Target: a minimum direct gap of 5.3 eV, within 0.2 eV. Candidates: 16 crystals that contain tin. Each is calculated in turn with G0W0@PBE in VASP. Before these calculations, each structure was relaxed with PBEsol.

Each candidate's mean atomic mass, known beforehand, is given below.

\begin{tabular}{lrr}
\hline
candidate & structure & mean atomic mass (u) \\
\hline
MoSnPbO6 & P312 & 57.5 \\
HfSnS4 & P2\_1/m & 70.9 \\
Si3SnC4 & Pmm2 & 31.4 \\
Sr2TiSnO6 & P4/mmm & 43.8 \\
SnO2 & I-42d & 50.2 \\
TiSnO4 & F-43m & 38.4 \\
HfSnO4 & Pmmn & 60.2 \\
Na2MoSnO6 & R-3 & 35.7 \\
ZnAl2SnN4 & Pm & 36.8 \\
SiSn & P-6m2 & 73.4 \\
SnSiO4 & F-43m & 35.1 \\
Zn2GeSnO6 & R3 & 41.8 \\
MgGaInSnN4 & Pm & 47.9 \\
Si3SnO8 & P2/m & 27.6 \\
SnSiO4 & I4\_1md & 35.1 \\
SnO2 & Pbcn & 50.2 \\
\hline
\end{tabular}

The choice is guided by earlier results for crystals that contain tin: where the mean atomic mass is higher, the minimum direct gap is mostly smaller.

1. First: Si3SnC4. Result: 2.0 eV.
2. Since the value is too low, Si3SnO8 is tried next for its lower mean atomic mass of 27.6 u. It gives 5.4 eV.

This is the crystal that was looked for, so the search ends.